# Crystals that contain gallium: looking for a chosen band gap

This search covers 13 crystals that contain gallium. The goal is a band gap of 1.832 eV within 0.070 eV, and we calculate candidates one at a time using PBE in ABINIT.

The following table gives the known mean atomic mass of each candidate.

| candidate | mean atomic mass (u) |
|---|---|
| AlGa5N6 (Cm) | 38.30 |
| AlGaBiSb (Pmm2) | 106.86 |
| VGaSi2O8 (I-4m2) | 25.40 |
| GaAlP2 (P-4m2) | 39.66 |
| Ga5InAs3P3 (P3m1) | 65.09 |
| Al2GaInN4 (P222_1) | 36.82 |
| Y3GaIn2N6 (P4mm) | 54.18 |
| ScGaIn2N4 (P3m1) | 50.04 |
| Ga4BiP3 (Amm2) | 72.60 |
| GaIn2As2P (P3m1) | 80.03 |
| GaIn2SbN2 (P3m1) | 74.86 |
| Al2Ga4SbPN4 (Cm) | 45.13 |
| Al3Ga2InSb6 (P31m) | 88.81 |

In earlier results for crystals that contain gallium, the ones whose mean atomic mass is higher mostly have a band gap that is smaller, so the mean atomic mass is a useful guide here. The search begins with AlGaBiSb. Its band gap is 0.000 eV. That is too low, so a crystal with a lower mean atomic mass is next: ScGaIn2N4, whose mean atomic mass is 50.04 u. It gives 0.816 eV. Too low a value calls for a lower mean atomic mass. The candidate Al2GaInN4, with 36.82 u, is calculated next and gives 1.828 eV. We have our answer: Al2GaInN4, with 1.828 eV. That took three runs.